## Finding the biaxial strain in the (0001) plane that gives ScMn2Sb2 (P-3m1) the wanted density

This page tracks a search: what biaxial strain in the (0001) plane brings the density of ScMn2Sb2 (P-3m1) to 5.940 g/cm³, to within 0.002 g/cm³? The calculations use MACE-MPA-0 in MACE 0.3.16. We pick the answer from -2.4, -1.2, 0, +1.2 and +2.4 %, because those are the only settings we can run.

We start at +2.4 % and get 5.933 g/cm³. With the value too low, we turn to 0 %, because stretching a crystal usually lowers its density. This run gives 5.987 g/cm³. The target lies between the results at 0 % and +2.4 %, so we try +1.2 %, which lies between them. It gives 5.939 g/cm³. The result falls within the tolerance, and we stop after three runs. Interpolation between the runs places an exact 5.940 g/cm³ at roughly +1.17 %.